The task is to find the pressure at which the volume per atom of Sr2ZrTiO6 (P4/mmm) reaches 12.3 Å³, within 0.1 Å³. We answer it with LDA calculations in SIESTA. Here the available settings are 0, 5, 10 and 15 GPa, and results exist for no others.

We begin at 10 GPa and obtain 12.1 Å³.
We know that pressure lowers the volume per atom. With the value so far too low, this tells us to continue with 0 GPa, and that run yields 12.6 Å³.
A linear estimate based on the last two runs gives about 6.0 GPa. The nearest possible setting, 5 GPa, yields 12.3 Å³.
At 5 GPa we obtain 12.3 Å³, close enough to 12.3 Å³, so the search is complete after three runs.

In order of execution, the runs just described are summarised below.

```
pressure (GPa),volume per atom (Å³)
10,12.1
0,12.6
5,12.3
```